Dependence of the lattice parameter a of SrZrAl2O6 (P4/mmm) on pressure

Target: a lattice parameter a of 3.662 Å ± 0.002 Å for SrZrAl2O6 (P4/mmm). Setting varied: pressure. Method: r2SCAN+D3(BJ) in the unnamed plane-wave code. Runs are available only at 0, 2, 4 and 6 GPa.

We begin at 0 GPa and obtain 3.672 Å.

The result so far is too high. Since pressure usually shortens the lattice parameters, the next run uses 4 GPa, which gives 3.650 Å.

A linear estimate from the last two runs puts the target near 1.8 GPa. The closest setting available is 2 GPa, and it yields 3.661 Å.

The search is complete after three runs, since this value is within the tolerance.

For reference, the runs are listed below in the order performed.

| pressure (GPa) | a (Å) |
|---|---|
| 0 | 3.672 |
| 4 | 3.650 |
| 2 | 3.661 |